The task was to identify, among 8 crystals of space group R3, a crystal with a maximum zone-centre phonon frequency without LO shift of 249 cm⁻¹ ± 20 cm⁻¹. I calculated candidates one by one using PET-OMAD-S in UPET.

From earlier calculations I already have the mean nearest-neighbour distance for every candidate, as shown in the following table.

```
candidate    mean nearest-neighbour distance (Å)
SrGaSb                                     2.814
Mg2GeSnSe6                                 2.593
Zn2Ge2N3Cl3                                2.064
Y2Sc3GaN6                                  2.086
Li2TiWO6                                   1.877
Zr3Ge3N8                                   1.900
Mg2Ge2N3Cl3                                2.100
Li2TiMoO6                                  1.857
```

Among crystals of space group R3, earlier results indicate that a larger mean nearest-neighbour distance usually comes with a lower maximum zone-centre phonon frequency without LO shift. This tells me which candidate to try.

I began with SrGaSb, whose maximum zone-centre phonon frequency without LO shift I calculated as 216 cm⁻¹. The result is below the target. Next came Mg2GeSnSe6, with a smaller mean nearest-neighbour distance of 2.593 Å, which gave 257 cm⁻¹. That matches the target of 249 cm⁻¹ within the tolerance, so this is the crystal I was after.